The question here is which of 12 crystals with the zinc-blende structure has a cohesive energy of 5.43 eV/atom, to within 0.10 eV/atom. We calculate the cohesive energy for one candidate at a time with RPA@HF in VASP. Structures were not relaxed in these runs but taken from a prior relaxation with AFQMC. For every candidate, the mean atomic mass is known in advance and is listed below.

| candidate | mean atomic mass (u) |
|---|---|
| ZnTe | 96 |
| MgSe | 52 |
| BN | 12 |
| BP | 21 |
| AlN | 20 |
| BeS | 21 |
| PbTe | 167 |
| InP | 73 |
| CdSe | 96 |
| SiGe | 50 |
| BAs | 43 |
| CdTe | 120 |

Previous results for crystals with the zinc-blende structure point to a trend: a higher mean atomic mass mostly comes with a lower cohesive energy. The search follows this trend.

Starting with CdSe, the result is 2.33 eV/atom. The value falls short of the target, which points to a lower mean atomic mass. The next candidate is BN, with 12 u, giving 6.46 eV/atom. The linear estimate from the last two results is a mean atomic mass of about 33 u. The closest remaining candidate is BAs, at 43 u, which gives 4.26 eV/atom. The result is too low. Choosing a lower mean atomic mass, we take AlN, whose mean atomic mass is 20 u, and get 5.45 eV/atom. This crystal is the one sought, which ends the search after four runs.